At which shear strain between [11-20] and [1-100] does the effective electron mass of KNbO3 (R3m) come to 0.815 mₑ, within 0.003 mₑ? This question is addressed by HSE06 calculations performed with the unnamed plane-wave code. The settings considered here are limited to 0, +0.75, +1.5 and +2.25 %.

Starting at +2.25 %, we obtain 0.693 mₑ. With the extreme setting yielding an insufficient value in the first run, the remaining candidates all lie on a single side. The subsequent calculation at +0.75 % returns 0.809 mₑ. The direction of the last step was correct but its size too small. Continuing to 0 % gives 0.816 mₑ. As this matches 0.815 mₑ within the tolerance, the procedure is complete after three runs.

The runs described above are listed below in the order in which they were carried out.

| strain (%) | electron mass (mₑ) |
|---|---|
| 2.25 | 0.693 |
| 0.75 | 0.809 |
| 0 | 0.816 |